The target is an in-plane stress of −2.14 GPa (within 0.40 GPa) for Si3Ge2SnC2 (Pm). Calculations with GFN1-xTB in tblite 0.8.0 locate the required biaxial strain in the (010) plane. Runs are available at -1.6, -0.8, +0.8 and +1.6 % and at no intermediate values.

We start at +1.6 % and obtain 3.56 GPa. Because more stretching needs more tensile stress, a result that is too high points to −0.8 % as the next setting. This run gives −1.89 GPa. Since this matches the target of −2.14 GPa within the tolerance, no further runs are needed.